To find which of 14 crystals of three elements reached a formation energy of -2.6960 eV/atom, within 0.1000 eV/atom, candidates were calculated singly with LAK in VASP 6.6.1.

The table gives the mean atomic mass of each candidate, known in advance.

| candidate | structure | mean atomic mass (u) |
|---|---|---|
| TiNbRe2 | C2/m | 128 |
| NbPtMo2 | P4/mmm | 120 |
| AlAuTe2 | I-42d | 120 |
| Ge3Sn2C3 | P3m1 | 61 |
| Mg3ZnO4 | P4/mmm | 25 |
| NaIO4 | I4_1/a | 36 |
| Fe2NiSn | F-43m | 72 |
| Fe2IrSn | F-43m | 106 |
| VWN2 | Pmm2 | 66 |
| ScGaO3 | R3m | 33 |
| Al2GaN3 | P3m1 | 28 |
| InAlN2 | P4/mmm | 42 |
| CdSnP2 | I-42d | 73 |
| ZnSiN2 | P3m1 | 30 |

Earlier results for crystals of three elements showed that those with a higher mean atomic mass mostly had a higher formation energy, and this guided the choice. First came Al2GaN3, and its formation energy turned out to be -1.2793 eV/atom. That was too high, so the next candidate had a lower mean atomic mass: Mg3ZnO4, with 25 u. It gave -2.6754 eV/atom. This crystal met the target, and the search ended there.